### Finding the biaxial strain in the (100) plane that gives ScInCu2S4 (I-4) a chosen volume per atom

The aim here is to find the biaxial strain in the (100) plane at which ScInCu2S4 (I-4) has a volume per atom of 20.646 Å³, within 0.010 Å³. The volume per atom was calculated with PBEsol in GPAW. Runs could be performed only at -0.75, 0, +0.75 and +1.5 %.

We started at 0 %, which gives 20.576 Å³. At this point the value is too low. It is known that stretching a crystal usually gives it more volume. Following this, we chose +0.75 %, which gives 20.644 Å³. This is within the tolerance, so the search is complete.